Goal for BN (Fmm2): find the share of N replaced by P at which its band gap reaches 3.49 eV, within 0.20 eV. We calculate this with rev-vdW-DF2 in VASP 6.6.1. The available settings are limited to 0, 25, 50, 75 and 100 %, and the answer must be sought among these.

At 100 % the first run comes out at 0.00 eV. Since the first run already used an extreme setting and its value was too low, the search can only move one way. 50 % is next and gives 0.27 eV. Right direction, not far enough yet. Next is 25 %: 1.36 eV. That moved toward the target but fell short, so a run further on at 0 % gives 3.35 eV. Close enough to 3.49 eV, so we're done.

Here are all the runs from above, in the order they were made:

```
share replaced (%),band gap (eV)
100,0.00
50,0.27
25,1.36
0,3.35
```